This search covers 12 crystals of space group R-3. The aim is a density of 2.820 g/cm³, within 0.200 g/cm³, calculated with MACE-MPA-0 in MACE, one crystal after another.

We already have the mean atomic mass of each candidate, listed here:

```
candidate,mean atomic mass (u)
Li8PbO6,23.9
CaMgSi2O6,21.7
Li16Nb2P8O,20.8
BaZrB2O6,34.6
Ir3RuO8,67.1
Na2ReMoO6,42.4
BaCo2As2O8,41.0
LaY3O6,50.2
GaIn3O6,51.0
TiSnO3,42.9
ZrCdB2O6,32.1
La2CdMoO6,58.2
```

Within crystals of space group R-3, earlier results show that a higher mean atomic mass mostly means a higher density. The search relies on this rule for these crystals only.

We start with Li8PbO6 and get 4.140 g/cm³. Above target, so a lower mean atomic mass is next: Li16Nb2P8O (20.8 u) gives 2.149 g/cm³. The linear estimate from the last two results points to a mean atomic mass near 21.8 u. The closest remaining candidate is CaMgSi2O6, at 21.7 u. Result: 3.118 g/cm³. The search ends with no match after three runs. Judging by the results and the guiding rule, the wanted mean atomic mass lies between 20.8 u and 21.7 u, but the untried candidates offer nothing there. The best result remains 3.118 g/cm³ for CaMgSi2O6.